The target is a volume per atom of 10.85 Å³ for ZrHf2TiO8 (I-42m), within 0.01 Å³, and the setting to find is the strain along [100] under uniaxial stress. The runs used PET-OMAD-S in UPET 0.3.1. Settings other than -1.6, -0.8, 0, +0.8 and +1.6 % cannot be run.

Starting at 0 % gives 10.76 Å³. The value so far is too low. Since stretching a crystal usually gives it more volume, the next run was +0.8 %, which gave 10.80 Å³. Drawing a straight line through the last two results puts the target near +1.80 %. I ran the nearest setting, +1.6 %, and got 10.85 Å³. That is within the tolerance of the target, so the search ends here.